Using PBEsol in VASP, candidates among 13 films with (100) faces are calculated one by one until one has an electron affinity within 0.200 eV of 1.038 eV.

The band gap of each candidate is known from earlier calculations:

| candidate | crystal structure | film | band gap (eV) |
|---|---|---|---|
| ScGaN2(100) | Pmn2_1 | 10.0 Å | 2.436 |
| YAgTe2(100) | P-42_1m | 10.4 Å | 0.535 |
| LiGaS2(100) | Pna2_1 | 9.8 Å | 2.470 |
| TiSiO4(100) | Cmmm | 12.5 Å | 1.208 |
| ScInO3(100) | C2/m | 23.0 Å | 2.085 |
| Al5As2P3(100) | Imm2 | 5.9 Å | 0.252 |
| CdAg2SiTe4(100) | I-42m | 12.5 Å | 0.811 |
| SrCa2F6(100) | I4/mmm | 7.8 Å | 5.735 |
| GaIn4P5(100) | Imm2 | 6.1 Å | 0.529 |
| SiGeO4(100) | Pmn2_1 | 7.0 Å | 1.038 |
| TiO2(100) | P4_2/mnm | 4.6 Å | 3.293 |
| CaLi2SiO4(100) | I-42m | 5.0 Å | 3.561 |
| Sc3AlN4(100) | I4/mmm | 6.6 Å | 0.504 |

Guide for the choice: in earlier results for films with (100) faces, the electron affinity is mostly smaller where the band gap is larger. First comes TiO2(100). Its electron affinity is 4.712 eV. To bring the value down, SrCa2F6(100) is taken next, since its band gap is larger (5.735 eV). The result is 1.003 eV. This is the crystal that was looked for, so the search ends here.